## K2SnBr6 (P4/mnc): the biaxial strain in the (001) plane that gives the wanted density

For K2SnBr6 (P4/mnc), the biaxial strain in the (001) plane giving a density of 3.695 g/cm³ (within 0.007 g/cm³) is determined by a series of PBE+D3 runs in CP2K. No settings other than -2.4, -1.2, 0, +1.2 and +2.4 % were considered in the runs.

The first calculation, at −2.4 %, results in 3.775 g/cm³.

The result is too high, and stretching a crystal usually lowers its density. The next setting is therefore 0 %, for which 3.693 g/cm³ is obtained.

The target of 3.695 g/cm³ is met within the tolerance, and the search is stopped.